## Determination of the biaxial strain in the (110) plane at which MgZnTe2 (P-4m2) attains a specified minimum direct gap

Calculations with PBE in VASP are used to establish the biaxial strain in the (110) plane that gives MgZnTe2 (P-4m2) a minimum direct gap of 1.37 eV, to within 0.01 eV. No settings other than 0, +0.8, +1.6 and +2.4 % are available for runs.

The first run, at 0 %, gives 1.48 eV.

At the outermost setting used in the first run, the value came out too high, which leaves only the settings on one side. Of these, +0.8 % is taken next and gives 1.43 eV.

The last two runs, joined by a straight line, put the target at roughly +1.76 %. The run is made at +1.6 %, the nearest available setting, and gives 1.37 eV.

Agreement with the target within the tolerance is reached, and the search is closed, three runs having been made.